The aim was to find the biaxial strain in the (110) plane at which the in-plane stress of ScVO4 (I4_1/amd) reached −3.18 GPa, within 0.70 GPa. Calculations with HSE06 in VASP were used. Runs were possible only at -3, -1.5, +1.5 and +3 %.

The search started at −3 %, which gave −7.40 GPa.

It is known that more stretching needs more tensile stress. Because the current value was too low, −1.5 % was chosen next. It gave −3.56 GPa. The result fell inside the tolerance, so no further runs were made. The search took two runs.